Out of 11 crystals of space group I4/mmm, one is sought whose maximum zone-centre phonon frequency without LO shift equals 257.19 cm⁻¹ within 20.00 cm⁻¹. The maximum zone-centre phonon frequency without LO shift is computed candidate by candidate with PET-MAD-S 1.6 in UPET.

For each candidate, earlier calculations provide the volume per atom. They are summarised below.

```
candidate   volume per atom (Å³)
MoGe2                      15.02
ThGeS                      22.43
K2AgF4                     17.50
ZnPb2TeSe2                 27.70
PdIr2                      14.44
Li2SiN2                    14.03
Hf4RuN5                    11.36
CuAgSn                     18.42
Ti2NbCN2                   10.19
Ba3PtO4                    18.14
HfTi2C3                    11.04
```

Among crystals of space group I4/mmm, a larger volume per atom mostly goes with a smaller value of the maximum zone-centre phonon frequency without LO shift, according to earlier results. The search uses this relation.

First, Ba3PtO4 is examined. Its maximum zone-centre phonon frequency without LO shift is 625.83 cm⁻¹.

The value exceeds the target, so the search moves to a larger volume per atom. The next candidate, ThGeS, has 22.43 Å³. It yields 260.77 cm⁻¹.

This is the crystal that was looked for. No further candidate needs to be examined.